The task is to bring the density of Sc4Al3N7 (R-3m) to 4.39 g/cm³, within 0.01 g/cm³, by changing the biaxial strain in the (0001) plane. Each run is a MACE-MPA-0+D3(BJ) calculation in MACE. Only a fixed set of settings can be used. These are -2, -1, 0, +1 and +2 %.

We begin with 0 % and obtain 4.27 g/cm³. With the value too low, and knowing that stretching a crystal usually lowers its density, we choose -1 %. This run gives 4.34 g/cm³. A straight line through the last two runs reaches the target at about -1.7 %. The nearest available setting is -2 %. It gives 4.41 g/cm³. No setting meets the target. The target of 4.39 g/cm³ lies between the results for -2 % and -1 %, which are neighbours. Neither result is within the tolerance. The closest is -2 %, with 4.41 g/cm³. A straight line between the two results reaches 4.39 g/cm³ at about -1.7 %.

Each run is shown below, in the order in which it was made.

| strain (%) | density (g/cm³) |
|---|---|
| 0 | 4.27 |
| -1 | 4.34 |
| -2 | 4.41 |